Calculations with CHGNet 0.3.0 in the chgnet package are used to find the biaxial strain in the (110) plane at which the mean nearest-neighbour distance of In2CdO4 (spinel) equals 2.2064 Å within 0.0020 Å. Only the settings -3, -2, -1 and 0 % are available for calculation, and no values in between can be run.

The first run, at 0 %, gives 2.2179 Å. It is known that stretching a crystal usually moves its atoms apart. Because the current value is too high, the next run used -2 % and obtained 2.1958 Å.

A linear estimate puts the target at roughly -1.0 %, so the next run is at -1 %, the closest setting. It gives 2.2058 Å. That result is within the tolerance, and the search stops after three runs.

Taken together, the runs form the sequence shown in the table below, from first to last.

```
strain (%),mean nearest-neighbour distance (Å)
0,2.2179
-2,2.1958
-1,2.2058
```